## BAs (zinc blende): biaxial strain in the (001) plane for a specified volume per atom

This search finds the biaxial strain in the (001) plane for which BAs (zinc blende) reaches a volume per atom of 13.07 Å³, with a tolerance of 0.02 Å³. Runs use GFN1-xTB in tblite. Runs are possible only at 0, +0.75, +1.5 and +2.25 %.

At +2.25 %, the result is 13.46 Å³.

The current value is too high, and stretching a crystal usually gives it more volume. The search therefore moves to +1.5 %. The result there is 13.33 Å³.

A straight-line estimate gives about 0.00 %. The nearest setting, 0 %, yields 13.06 Å³.

This is close enough to 13.07 Å³. The search is complete.